Using the unnamed code at the PBE+D3(BJ) level, we search for the biaxial strain in the (0001) plane at which the electronic permittivity of WS2 (P6_3/mmc) equals 12.06 within 0.03. The set of settings at which runs were possible comprises -1.5, 0, +1.5 and +3 % and no others.

We begin at +1.5 %, which gives 11.81. This value is too low, and since a single run does not indicate the direction of change, a second run is made at 0 %. It gives 11.63.

A linear estimate from the last two runs gives about +3.6 %. The nearest setting that can be used is +3 %, yielding 12.07. The result agrees with the target of 12.06 within the tolerance, which concludes the search.

A summary of all runs, arranged in the order in which they were made, is provided below.

| strain (%) | electronic relative permittivity |
|---|---|
| 1.5 | 11.81 |
| 0 | 11.63 |
| 3 | 12.07 |